At which strain along [100] under uniaxial stress does the mean nearest-neighbour distance of La2Ga8Co (P4/mmm) come to 2.8463 Å, within 0.0010 Å? I answered this with PET-OMat-S calculations in UPET 0.3.1. The available settings are -2, -1, 0, +1 and +2 %. No runs are possible between or beyond these values.

I started at -2 %, which gave 2.8242 Å. The value so far is too low. Since stretching a crystal usually moves its atoms apart, I moved to -1 %, which gave 2.8346 Å. A straight line through the last two runs reaches the target at about +0.1 %. The nearest setting available is 0 %, and it gave 2.8457 Å. Since this lies within the tolerance, no further runs were needed. The search took three runs in total.